A target mean nearest-neighbour distance of 2.5945 Å for Zn2Cd5HgSe8 (P3m1), within 0.0008 Å, is approached by varying the strain along [0001] under uniaxial stress, with each run computed using SevenNet-l3i5+D3(BJ) in SevenNet 0.13.0. Calculations were restricted to -2, -1, 0, +1 and +2 %.

The search is started at 0 %, where 2.5901 Å is obtained. The value obtained so far was too low. Since stretching a crystal usually moves its atoms apart, the search was moved to +2 %, where 2.5982 Å was obtained.

The target is estimated at roughly +1.1 % by a straight line through the last two points. The calculation is performed at the nearest available setting, +1 %, giving 2.5940 Å. With this value, the target of 2.5945 Å is reached within the tolerance after three runs, and the search was stopped.